I search 14 crystals of three elements for a minimum direct gap of 2.296 eV, within 0.100 eV, calculating each candidate in turn with LDA in GPAW 26.7.0 with local orbitals. For the structures, I used the result of a relaxation with PBE done before these runs.

The table below lists the mean atomic mass of each candidate, which is already known.

| candidate | mean atomic mass (u) |
|---|---|
| HfSiO4 (F-43m) | 45.10 |
| Al5InSb6 (Cm) | 81.69 |
| ScGaO3 (Pnma) | 32.54 |
| Ga2CdTe4 (I-4) | 108.89 |
| ZnGa2Te4 (I-4) | 102.18 |
| Pb3TeSe2 (Immm) | 151.19 |
| Mg2SeS (P-4m2) | 39.91 |
| AlGaO3 (Pnma) | 28.94 |
| NaMgAs (P6_3/mmc) | 40.74 |
| AlGa2P3 (P3m1) | 43.23 |
| InAlN2 (P3m1) | 42.45 |
| GaInN2 (P3m1) | 53.14 |
| Ga2HgTe4 (I-4) | 121.49 |
| Al5InAs6 (Cm) | 58.27 |

For crystals of three elements, earlier results link a higher mean atomic mass to a lower value of minimum direct gap in most cases. I pick candidates with this in mind.

1. The search begins with ZnGa2Te4. Its minimum direct gap is 0.869 eV.
2. Since this falls short, the next candidate should have a lower mean atomic mass. I choose GaInN2, at 53.14 u, and get 0.237 eV.
3. With GaInN2 the result went the wrong way, which shows that the mean atomic mass is not the only factor. I carry on. Since the value is too low, the next candidate should have a lower mean atomic mass. For AlGaO3 (28.94 u), the result is 2.283 eV.

With this crystal the search is complete after three runs.